Target: a density of 5.87 g/cm³ for MgZn2O3 (P-3m1), to within 0.02 g/cm³, by varying the biaxial strain in the (0001) plane. Calculations were done with rigid-ion Morse in LAMMPS 22 Jul 2025. Calculations can only be run at the following settings: 0, +1.5, +3 and +4.5 %.

The run at 0 % comes out at 6.10 g/cm³. The current value is too high. As stretching a crystal usually lowers its density, +3 % is the sensible next step, and it gives 5.86 g/cm³.

Close enough to 5.87 g/cm³, so the search is complete. For exactly 5.87 g/cm³, interpolation between the runs suggests about +2.88 %.